The mean nearest-neighbour distance of crystals that contain phosphorus: locating a chosen value

Here 9 crystals that contain phosphorus are searched for a mean nearest-neighbour distance of 2.0143 Å, within 0.0200 Å, with one candidate at a time calculated by PBE+D3 in SIESTA 5.4.2.

The following table gives the known mean atomic mass of each candidate.

| candidate | structure | mean atomic mass (u) |
|---|---|---|
| ZnCdP4 | F222 | 50.3 |
| ZnBeGe2As2P2 | C2 | 53.9 |
| In7As2P5 | Imm2 | 79.2 |
| In4SbP3 | P-43m | 84.2 |
| In3As2P | P6_3mc | 87.5 |
| B2PN | Cm | 16.7 |
| InP | zinc blende | 72.9 |
| GaInP2 | P-4m2 | 61.6 |
| Al7GaP8 | R3m | 31.6 |

Among crystals that contain phosphorus, a higher mean atomic mass has mostly gone with a larger mean nearest-neighbour distance in earlier results, and this guides the search. For GaInP2, the first candidate, the result is 2.4489 Å. Too high a result calls for a lower mean atomic mass, and Al7GaP8, with 31.6 u, gives 2.3809 Å. Next, because the value is too high, comes B2PN, whose mean atomic mass of 16.7 u is lower. Its result is 1.6219 Å. No crystal was found. According to the guiding rule and the values computed so far, the wanted structure should have a mean atomic mass between 16.7 u and 31.6 u, but no untried candidate has a value in that range. The closest result was the 2.3809 Å obtained for Al7GaP8.